Matching a target shear modulus within a set of crystals of space group Pmm2

Objective: one of 13 crystals of space group Pmm2 with a shear modulus of 99 GPa, to within 6 GPa. Method: PET-OMAD-S in UPET, one candidate per run. For each candidate, the formation energy is available from earlier calculations and is given in the table below.

```
candidate    formation energy (eV/atom)
AgIrRu2                          0.4100
AlIn3Sb3As                      -0.1050
GaCu6Pb                          0.0552
HfTi3Si8                        -0.6650
CuRu3                            0.2378
VWN2                            -0.9264
Ti3NbSi2Ge2                     -0.5022
HfTi3C2N2                       -1.4923
Ga2In2SbAs3                     -0.1887
HfNb2MoAs4                      -0.6971
HfTa2NbC4                       -0.7846
HgSnTeS                         -0.1968
Al4As3P                         -0.4626
```

Among crystals of space group Pmm2, previous calculations indicate that those with a higher formation energy mostly have a lower shear modulus, which is used to select the next candidate.

1. Initial candidate: HfTa2NbC4, with 157 GPa.
2. The next candidate, HgSnTeS, has a higher formation energy of -0.1968 eV/atom, chosen because the last result was too high. Its result is 17 GPa.
3. A linear estimate in formation energy gives about -0.5411 eV/atom. The best match left is Ti3NbSi2Ge2 (-0.5022 eV/atom), with 73 GPa.
4. Assuming a straight line through the last two results, the target lies at a formation energy of about -0.6440 eV/atom. HfTi3Si8 (-0.6650 eV/atom) is closest and yields 98 GPa.

With this result, the crystal matching the target of 99 GPa is found.